Task: find the pressure that gives TlBiS2 (R-3m) a linear thermal expansion coefficient at 300 K of 14.39 ×10⁻⁶/K, within 0.60 ×10⁻⁶/K. The answer comes from PET-OMAD-S calculations done in UPET. The available settings are 0, 2, 4 and 6 GPa, and no others can be run.

A first run at 0 GPa gives 24.34 ×10⁻⁶/K. The result of the first run, taken at an end of the available settings, is too high. This leaves the settings on one side only. With 2 GPa, the calculation gives 17.86 ×10⁻⁶/K. Drawing a straight line through the last two results puts the target near 3.1 GPa. The next run is at 4 GPa, the nearest setting available, and gives 14.64 ×10⁻⁶/K. This result is close enough to the target, so no further run is needed.

The table below lists every run described above, in the order in which it was made.

```
pressure (GPa)	linear thermal expansion at 300 K (×10⁻⁶/K)
0	24.34
2	17.86
4	14.64
```